Which pressure gives NiGe (Pnma) the wanted density

The target was a density of 8.39 g/cm³ for NiGe (Pnma), within 0.03 g/cm³, reached by varying the pressure. The calculations used PET-OMAD-S in UPET. Runs were possible only at 0, 3, 6 and 9 GPa.

A first calculation at 0 GPa returned 8.32 g/cm³. It is known that pressure raises the density. Because the current value was too low, 6 GPa was chosen next. It gave 8.64 g/cm³. The runs at 0 GPa and 6 GPa fell on either side of the target. A run at 3 GPa, between the two, gave 8.49 g/cm³. Results for the neighbouring settings 0 GPa and 3 GPa fell on either side of 8.39 g/cm³, both outside the tolerance, so no setting was found. Interpolating linearly gave about 1.2 GPa. The closest run was 0 GPa, with 8.32 g/cm³.